Finding the biaxial strain in its plane that gives GeSe (single layer) a target ionisation energy

We want to find the biaxial strain in its plane at which GeSe (single layer) has an ionisation energy of 4.50 eV, to within 0.02 eV, using PBEsol+SOC in GPAW 26.7.0. Structure relaxation was done separately with PBEsol before the calculations shown here. The calculations can only be carried out at 0, +0.75, +1.5 and +3 %, so the answer has to come from among these settings.

A first run at 0 % comes out at 4.30 eV.
Since the extreme setting we began with gave a value that was too low, the search could only proceed in one direction. Running +0.75 % next gave 4.43 eV.
Drawing a straight line through the last two results puts the target near +1.15 %, so we run at +1.5 %, the closest setting available, and get 4.54 eV.
The search ends without a setting that meets the tolerance. The target of 4.50 eV lies between the results for the neighbouring settings +0.75 % and +1.5 %, but neither comes close enough. The nearer of the two is +1.5 %, with 4.54 eV, and a straight line between the two results reaches the target at about +1.23 %.

The runs discussed so far are summarised below, from first to last.

| strain (%) | ionisation energy (eV) |
|---|---|
| 0 | 4.30 |
| 0.75 | 4.43 |
| 1.5 | 4.54 |